This example shows how to search 10 crystals that contain gallium for a maximum zone-centre phonon frequency without LO shift of 552 cm⁻¹, to within 10 cm⁻¹, by calculating the maximum zone-centre phonon frequency without LO shift of one candidate at a time with PBE in the unnamed code. Before we begin, it helps to look at the volume per atom of each candidate, known from earlier calculations.

```
candidate   structure  volume per atom (Å³)
Ga4SbAsP2          Pm                 23.79
GaSb3N4         P-43m                 17.12
LaSc2GaO6          R3                 12.33
Ga5InP6            Cm                 21.76
GaCuO2           P3m1                 12.53
GaAlN2             Cm                 11.20
AlGa2N3        P6_3mc                 11.39
Sc3Al2GaN6         R3                 12.75
Ga2SbP            R3m                 25.29
AlGaSbP          P3m1                 25.08
```

Among crystals that contain gallium, a larger volume per atom has mostly gone with a lower maximum zone-centre phonon frequency without LO shift in earlier results, and this helps us decide what to try next. First, AlGaSbP: the calculation gives 364 cm⁻¹. That is too low, so we pick a crystal with a smaller volume per atom: GaSb3N4, whose volume per atom is 17.12 Å³. It gives 427 cm⁻¹. The result is below the target, so the next candidate should have a smaller volume per atom. We choose GaCuO2, with 12.53 Å³, and get 546 cm⁻¹. That is close enough to the target of 552 cm⁻¹, so the search ends with this crystal.